# Minimum direct gap of Cd4TeSeS2 (Cm) as a function of biaxial strain in the (001) plane

Below, the biaxial strain in the (001) plane is varied for Cd4TeSeS2 (Cm) until its minimum direct gap lies within 0.006 eV of 0.256 eV. The calculations were done in Quantum ESPRESSO with vdW-DF-cx. All crystal structures were first relaxed with r2SCAN, and the calculations were then done on those structures. Calculations are available only at the following settings: -3, -2, -1 and 0 %.

A first calculation at 0 % yields 0.332 eV.
The first run was made at an extreme setting, and the result was above the target. Only one side of the range is left to try. With -2 % the value is 0.259 eV.
This is within the tolerance, so the search stops here.